# Matching a target effective hole mass within a set of crystals of space group Cm

Search among 8 crystals of space group Cm for an effective hole mass of 0.15 mₑ, within 0.02 mₑ. Method: PBE+D3 in CP2K 2026.2, one candidate per run. The crystal structures were relaxed beforehand with PBE+D3(BJ).

The table below lists the band gap of every candidate, taken from earlier calculations.

```
candidate	band gap (eV)
Al2In4Se3S3	1.3
AlGaIn4Se3S3	1.3
Ga2In4Se3S3	1.1
In6Se5S	0.3
Ga8Te3Se3S2	0.6
Ga3InSe4	0.5
SnSeS	0.7
Ga5In3TeSe7	0.4
```

Guide for the choice: in earlier results on crystals of space group Cm, those with a larger band gap mostly had a larger effective hole mass.

Starting with Ga2In4Se3S3, the calculation gives 0.37 mₑ.

A candidate with a smaller band gap should bring the value down. The next one is SnSeS, whose band gap is 0.7 eV, and it gives 0.63 mₑ.

The result for SnSeS moved away from the target, against the rule of thumb. Band gap is not all that counts. The search continues. A candidate with a smaller band gap should bring the value down. The next one is Ga5In3TeSe7, whose band gap is 0.4 eV, and it gives 0.15 mₑ.

This is the crystal that was sought. The search ends.